**Target volume per atom for Ba2LaTaO6 (R-3): a search over biaxial strain in the (0001) plane**

At which biaxial strain in the (0001) plane does the volume per atom of Ba2LaTaO6 (R-3) reach 16.308 Å³, within 0.020 Å³? I answer this with PET-OMat-S calculations in UPET. The settings I can compute are limited to -3, -2, -1 and 0 %.

Starting at 0 %, I get 16.574 Å³. So far the result is too high. Because stretching a crystal usually gives it more volume, the next run used −2 %. It gives 16.316 Å³. The value is close enough to 16.308 Å³, so I end the search after two runs.